Target: a band gap of 0.63 eV for Li3Sb (P6_3/mmc), within 0.02 eV. Setting: thickness of a film with (0001) faces. Method: RPBE+D3 in VASP 6.6.1. Runs can be done only at 4.2, 8.3, 12.5 and 16.7 Å, and at no other settings.

The first run, at 12.5 Å, gives 0.74 eV.

That is above the target, and a single run does not show which way to move, so a second run is made at 8.3 Å. It gives 1.00 eV.

Wrong direction. The next run goes to the other side, to 16.7 Å, and gives 0.64 eV.

This result is within tolerance, and the search is done.